**Selection of a crystal with a given ionisation energy from films with (100) faces**

Which of 15 films with (100) faces has an ionisation energy of 4.69 eV, within 0.20 eV? The ionisation energy is calculated with TPSS in VASP, one candidate at a time. Structural relaxation was carried out in advance with PBEsol. Values of the band gap are available for all candidates from earlier calculations. They are set out in the following table.

```
candidate         crystal structure                    film  band gap (eV)
Al3Ga2As3P2(100)               Imm2                   5.9 Å           0.23
Al2GaAs3(100)                 I-4m2                   4.0 Å           1.88
Sr2Li2TeC(100)               Pmn2_1                   8.2 Å           0.34
ZrTiO4(100)                    Pmma                   7.8 Å           2.52
Ga2InN3(100)                 Cmc2_1                  14.9 Å           1.19
Zr2SO3(100)                       –  10 Å, S at the surface           1.53
SnSiO4(100)                  Pmn2_1                   7.4 Å           0.76
BaSrZr2O6(100)                I-42m                   8.7 Å           3.75
Mg2SiSnN4(100)                  I-4                  11.8 Å           0.21
Sc2AlN3(100)                 Cmc2_1                  16.0 Å           1.03
AlPO4(100)                      I-4                  10.1 Å           4.28
SiGeO4(100)                    P2_1                   4.4 Å           4.32
MgSiN2(100)                  Pna2_1                  13.2 Å           2.40
HfTiO4(100)                  Pmn2_1                   7.8 Å           4.05
ZrO2(100)                  P4_2/nmc                   5.4 Å           2.73
```

Among films with (100) faces, those with a larger band gap have mostly been found to have a higher ionisation energy as well. The choice is guided accordingly.

The search is begun with Sr2Li2TeC(100), for which 2.33 eV is obtained. As the value lies below the target, MgSiN2(100) is selected, having a larger band gap of 2.40 eV. It gives 4.75 eV. MgSiN2(100) meets the target with 4.75 eV, after two runs.